## Selection from crystals of space group P4mm by volume per atom

Among 10 crystals of space group P4mm, one with a volume per atom of 10.8 Å³ within 0.7 Å³ is searched for. Each candidate is calculated in turn with PBEsol using VASP.

The candidates are listed with their known mean atomic mass.

| candidate | mean atomic mass (u) |
|---|---|
| Zr2P3S | 51.2 |
| Ba2IBrF2 | 86.6 |
| Ti5Al11 | 33.5 |
| LiHfH5 | 27.2 |
| SnSe | 98.8 |
| HgTe | 164.1 |
| SrMg3O4 | 28.1 |
| RbBr | 82.7 |
| NiCl3 | 41.3 |
| Mg3ZnS4 | 33.3 |

Earlier results for crystals of space group P4mm show that those with a higher mean atomic mass mostly have a larger volume per atom. This is used to guide the choice of candidates.

LiHfH5 is calculated first, giving 7.3 Å³. Too low. A higher mean atomic mass is chosen next, that of Zr2P3S (51.2 u), which yields 16.4 Å³. From a straight line through the two latest results, a mean atomic mass of about 36.4 u is expected. Of the remaining crystals, Ti5Al11 (33.5 u) is nearest, giving 15.5 Å³. This is too high, so a crystal with a lower mean atomic mass is taken next: SrMg3O4, with 28.1 u. It gives 11.8 Å³. No crystal meeting the target of 10.8 Å³ was found. The results and the search rule place the required mean atomic mass in the interval from 27.2 u to 28.1 u, and this interval is not reached by any candidate not yet computed. The result closest to it was that of SrMg3O4, with 11.8 Å³.